We search 11 films with (010) faces for one with an ionisation energy of 6.57 eV (to within 0.09 eV), calculating candidates one by one with PW91 in SIESTA 5.4.2. The geometries used here come from earlier relaxations with PBEsol.

Earlier calculations give the band gap of each candidate, listed below.

```
candidate,crystal structure,film,band gap (eV)
Ca2Ge2Te3Se3(010),Cm,4.8 Å,1.3
Sc2TiSiO7(010),Cm,4.3 Å,3.2
Si2N2O(010),Cmc2_1,8.3 Å,3.0
MgZnO2(010),C2/m,7.5 Å,0.9
Y2ScGaN4(010),Cm,8.1 Å,0.6
TiSiN2O(010),Cc,5.8 Å,1.9
PbCO3(010),–,"8 Å, O at the surface",3.5
Pb3Se2C3O7(010),–,"8 Å, Se at the surface",1.7
RbHfAgTe3(010),P2_1/m,8.3 Å,1.2
Ga2In2As3P(010),Cm,6.2 Å,0.4
Ba2LaTaO6(010),C2/m,12.1 Å,2.8
```

In earlier results for films with (010) faces, candidates with a larger band gap were mostly those with a higher ionisation energy. This informs which one we try next.

Our first calculation, for TiSiN2O(010), yields 5.10 eV. The result is below the target. Next is PbCO3(010), with a larger band gap of 3.5 eV, giving 6.61 eV. With this result the crystal meets the target of 6.57 eV, and we stop after two runs.